## Finding the share of W replaced by Mo that gives W2Te3Se (single layer) a set lattice parameter b

We want the share of W replaced by Mo at which the lattice parameter b of W2Te3Se (single layer) reaches 6.084 Å, within 0.002 Å. LDA calculations in SIESTA answer this. The runs exist for 0, 25, 50, 75 and 100 %, and for no other settings.

We start at 50 %. The result is 6.072 Å. We fall short of the target. A second run at 25 % shows the direction. It gives 6.066 Å.

A straight line through the last two runs reaches the target at about 100 %. The nearest available setting is 100 %. It gives 6.096 Å. The last two runs give a linear estimate of about 70 %. We choose 75 %, the closest setting, and find 6.083 Å. That is close enough to 6.084 Å, and we stop here after four runs.